A target minimum optical phonon frequency among crystals of space group Cm

For 11 crystals of space group Cm, the question is which one has a minimum optical phonon frequency of 70.1 cm⁻¹, give or take 3.0 cm⁻¹. The minimum optical phonon frequency of each candidate is calculated in turn with PET-MAD-S 1.6 in UPET 0.3.1.

The table below lists the bulk modulus of each candidate, taken from earlier calculations.

```
candidate    bulk modulus (GPa)
YAlGa2N4                    161
AlGa2P2N                    101
Ge2Sn2Te3Se                  26
Y3ScGa2N6                   133
Zr2HfTiSi8                  126
Si7Ge4Sn                     76
HfTa2Nb4N7                  258
VWN                         287
Al4SbAsP2                    67
HfNb2MoN4                   237
Cd10TeSe8S                   47
```

Earlier results for crystals of space group Cm show that those with a higher bulk modulus mostly have a higher minimum optical phonon frequency. This guides the choice of candidates. For HfTa2Nb4N7, the first candidate, the result is 88.3 cm⁻¹. Since the value is above the target, a candidate with a lower bulk modulus is chosen: HfNb2MoN4, at 237 GPa. Its result is 137.9 cm⁻¹. Contrary to the rule of thumb, HfNb2MoN4 took the value further from the target. Clearly bulk modulus does not decide everything, and the search continues. With the result too high, Al4SbAsP2 follows, having a lower bulk modulus of 67 GPa. It gives 69.9 cm⁻¹. The search ends here, since this crystal meets the target of 70.1 cm⁻¹.